This search covers 15 crystals of space group P31m. The goal is an effective electron mass of 0.168 mₑ, within 0.020 mₑ. Candidates are calculated one at a time with PBE in GPAW.

Previous calculations provide the band gap for all candidates. They are listed in the following table.

```
candidate      band gap (eV)
Na2LiCu3Cl6             1.13
Al3In3SbAs2P3           0.31
Cd6Te5Se                0.52
Ca3Zn6BiAs3P2           0.33
Cd6TeSe2S3              0.52
LuY3Al2O9               3.84
Na2SO                   1.06
Cs4Cu6Te5               1.90
Mg3Cd3Te5S              1.28
Si5SnC6                 2.46
TiSi5C6                 1.73
Cd6Te2SeS3              0.31
Lu2Y3AlO9               4.30
Mg3Cd3Te2SeS3           1.02
Mg3Cd3TeS5              1.65
```

The choice is guided by earlier results for crystals of space group P31m. In those, the band gap and the effective electron mass mostly increase together. A larger band gap therefore points to a larger effective electron mass. We start with TiSi5C6. The result is 0.661 mₑ. We are above the target. Next is Cd6Te2SeS3, with a smaller band gap of 0.31 eV. Its result is 0.070 mₑ. The result is below the target. The next candidate should have a larger band gap. We take Mg3Cd3Te2SeS3, whose band gap is 1.02 eV. It gives 0.153 mₑ. The result is close enough to the target. This crystal is the answer.